# Which of the crystals with the rock-salt structure has the wanted band gap

Search among 15 crystals with the rock-salt structure for one with a band gap of 1.433 eV, with a tolerance of 0.300 eV. The band gap of each candidate is calculated in turn, with GLLB-SC in GPAW. Structures were relaxed beforehand with PBE.

The mean atomic mass of each candidate is already known and is listed below.

```
candidate  mean atomic mass (u)
CaTe                         84
SrSe                         83
MgS                          28
AgBr                         94
MgO                          20
GaN                          42
LiCl                         21
MgTe                         76
SrS                          60
LiI                          67
PbS                         120
SrO                          52
MgSe                         52
CaO                          28
KH                           20
```

Among crystals with the rock-salt structure, a higher mean atomic mass has mostly gone with a smaller band gap in earlier results, so the choice is made with that in mind.

First candidate: SrS, with a band gap of 5.035 eV.

With the value too high, AgBr comes next for its higher mean atomic mass of 94 u, and it gives 1.867 eV.

Above target, so the next pick is PbS, whose mean atomic mass, 120 u, is higher. Result: 1.249 eV.

Found it. This crystal meets the tolerance after three runs.